# Finding a wanted bulk modulus among crystals that contain palladium

Find one of 11 crystals that contain palladium whose bulk modulus is 166.4 GPa, within 4.0 GPa. You compute the candidates one after another using MACE-MPA-0 in MACE 0.3.16. For each candidate we already know the formation energy from previous calculations, as the table shows.

| candidate | formation energy (eV/atom) |
|---|---|
| Ni2Pd2Rh3 (R3m) | 0.050 |
| CoNi2Pd (P3m1) | 0.092 |
| Eu3In4Pd4 (I-43m) | -0.600 |
| SrPd4Pt (Cmmm) | -0.424 |
| Ni6Pd (R-3) | 0.026 |
| PdPtSiGe (Cm) | -0.550 |
| Ni3PdGe4 (P2_1/m) | -0.326 |
| PdIr (P4/mmm) | 0.196 |
| NiPdGe (P3m1) | -0.312 |
| NiPd3Pt2Si3 (Pm) | -0.665 |
| Fe3Pd (Cu3Au type) | 0.060 |

We pick candidates with a simple rule that holds for crystals that contain palladium: a higher formation energy usually comes with a higher bulk modulus. The search begins with Eu3In4Pd4. The calculation yields a bulk modulus of 62.7 GPa. The result lies below the target. You move to a higher formation energy and pick Ni6Pd (0.026 eV/atom), which yields 202.1 GPa. Since the value exceeds the target, NiPdGe comes next, with a lower formation energy of -0.312 eV/atom. It gives 126.2 GPa. The search ends here without a match. The results so far and the rule that guides the search place the formation energy of the wanted crystal between -0.312 eV/atom and 0.026 eV/atom, but none of the untried candidates lies in that range. The closest result is that of Ni6Pd, at 202.1 GPa.